We want to find, among 12 crystals that contain phosphorus, a crystal whose density is 7.097 g/cm³, allowing 0.200 g/cm³. The density is calculated for one candidate after another with PBE in VASP 6.6.1. Each candidate's mean atomic mass is known in advance. Here they are.

| candidate | mean atomic mass (u) |
|---|---|
| GaAlP2 (F-43m) | 39.7 |
| LaCrPO (P4/nmm) | 59.5 |
| AlGaIn4As3P3 (Cm) | 72.8 |
| B4P3N (Pmm2) | 18.8 |
| B3P2N (Cmc2_1) | 18.1 |
| Al2Ga2As3P (Cm) | 56.1 |
| Al3GaP4 (P-43m) | 34.3 |
| Cd3Hg3P4 (P-42m) | 106.3 |
| AlGa5As5P (P3m1) | 65.1 |
| CrCo2ReP2 (Pmn2_1) | 69.7 |
| Ga2In2As3P (C2) | 78.1 |
| ZnSnPF (P4/mmm) | 58.5 |

Among crystals that contain phosphorus, a higher mean atomic mass has mostly gone with a higher density in earlier results. We use this to decide which candidate to try.

For AlGaIn4As3P3, the first candidate, the density is 4.656 g/cm³. We are below the target, so we move to a higher mean atomic mass and take Cd3Hg3P4 (106.3 u). The result is 6.997 g/cm³. This crystal satisfies the requirement, and we can stop after two runs.